## Search over biaxial strain in its plane for the wanted minimum direct gap of ZnCd2Cl6 (single layer)

This part of the work searches over biaxial strain in its plane for ZnCd2Cl6 (single layer) until its minimum direct gap matches 5.756 eV to within 0.006 eV, using HSE06 calculations in VASP 6.6.1. The crystal structures were relaxed beforehand with LDA. For now, the set of settings we can run is limited to 0, +1.2, +2.4 and +3.6 %.

We started at 0 % and got 5.819 eV. A value that is too high from the very end of the range narrows things down to one side. Our next run therefore used +2.4 %, and it returned 5.754 eV. That result falls inside the tolerance, which completes the search. For exactly 5.756 eV, interpolation between the runs gives a setting of about +2.33 %.